Here are 12 crystals that contain sulfur. We want one whose maximum zone-centre phonon frequency without LO shift comes to 204 cm⁻¹, within 6 cm⁻¹. Candidates are calculated one after another with PET-OMat-S+D3(BJ) in UPET. The following table shows the volume per atom of each candidate. These values come from earlier calculations.

```
candidate    structure  volume per atom (Å³)
WMoSe3S         Pmn2_1                19.264
TiSnSe2S2         P3m1                22.168
NaNdS2            R-3m                23.532
Sn3SeS5           P3m1                23.192
ZrSnS4            P2/m                22.306
Zn2HgSe2S         Imm2                23.647
As2Se3S11          P-1                22.424
Hg7Se2S5           R3m                26.916
Sb2Te2S            R3m                29.012
Sn2Se3S             Pc                25.026
Al8Te2Se3S3         Cm                24.831
ZnIn2S4         P6_3mc                22.739
```

In earlier results for crystals that contain sulfur, those with a larger volume per atom mostly had a lower maximum zone-centre phonon frequency without LO shift. This rule shapes which candidate comes next.

1. The first candidate is Hg7Se2S5. Its maximum zone-centre phonon frequency without LO shift comes out at 278 cm⁻¹.
2. That is too high, so the next candidate should have a larger volume per atom. The choice is Sb2Te2S, whose volume per atom is 29.012 Å³. It gives 204 cm⁻¹.

That result is close enough to the target of 204 cm⁻¹. The search ends with this crystal.